The goal is a minimum direct gap of 1.28 eV for CsPbIBr2 (P4/mmm), give or take 0.01 eV. The question is what biaxial strain in the (100) plane gets there. We use PBEsol calculations in VASP 6.6.1 to find out. Runs were possible at a fixed set of settings only. These were -0.8, 0, +0.8 and +1.6 %.

At 0 %, the calculation gives 1.25 eV. That is too low. One run does not show which way to go, so we try +1.6 %. It gives 1.30 eV.

Draw a straight line through the last two points. It reaches the target near +0.96 %. At +0.8 %, the nearest option, the result is 1.28 eV. The target is reached, and the search ends after three runs.